**Finding a crystal with a chosen bulk modulus among crystals of space group Pm-3m that contain bromine**

Which of 8 crystals of space group Pm-3m that contain bromine had a bulk modulus of 12.8 GPa, within 0.6 GPa? To find out, we calculated the bulk modulus of one candidate at a time, using PET-OMAD-S in UPET.

The following table shows the formation energy for each candidate, taken from earlier calculations.

```json
[
  {"candidate": "Cs3KBr4", "formation energy (eV/atom)": -1.859},
  {"candidate": "RbNa3Br4", "formation energy (eV/atom)": -1.639},
  {"candidate": "CsRb3Br4", "formation energy (eV/atom)": -1.848},
  {"candidate": "Rb4I3Br", "formation energy (eV/atom)": -1.654},
  {"candidate": "NaLi3Br4", "formation energy (eV/atom)": -1.634},
  {"candidate": "Cu3AgBr4", "formation energy (eV/atom)": -0.168},
  {"candidate": "Na4I3Br", "formation energy (eV/atom)": -1.434},
  {"candidate": "Na4Br3Cl", "formation energy (eV/atom)": -1.697}
]
```

From earlier results we knew that, for crystals of space group Pm-3m that contain bromine, the bulk modulus mostly rose with the formation energy. So when we needed a higher bulk modulus, we looked at candidates with a higher formation energy.

We began with Na4I3Br and obtained a bulk modulus of 16.9 GPa. This was too high, so next we chose a crystal with a lower formation energy: NaLi3Br4, whose formation energy is -1.634 eV/atom. It gave 27.9 GPa. Here the rule of thumb failed: the result for NaLi3Br4 was further from the target than before. Other things besides the formation energy played a part, so we went on. We were above the target. Following the rule of thumb, we tried Cs3KBr4, whose formation energy of -1.859 eV/atom is lower. The result was 12.8 GPa. Since this matched the target of 12.8 GPa closely enough, we had found the crystal we wanted.